**On the biaxial strain in the (001) plane required for a given strain normal to the plane of KNiF3 (cubic perovskite)**

The task is to find the biaxial strain in the (001) plane at which the strain normal to the plane of KNiF3 (cubic perovskite) reaches 0.9 %, within 0.1 %. This is answered by calculations with r2SCAN in VASP. Calculations can be carried out only at the following settings: -1.5, -0.75, +0.75 and +1.5 %.

At +1.5 %, the first calculation yields -0.8 %. The current value is too low. It is known that a crystal that is stretched in a plane usually gets thinner across it, so the search continues with +0.75 %, which yields -0.4 %.

Drawing a straight line through the last two points puts the target near -1.69 %. The next run is therefore made at -1.5 %, the nearest available setting, and gives 0.9 %. This lies within the tolerance of the target value, and no further runs are needed.

The runs described above are listed in the table below, in the order in which they were carried out.

```
strain (%),normal strain (%)
1.5,-0.8
0.75,-0.4
-1.5,0.9
```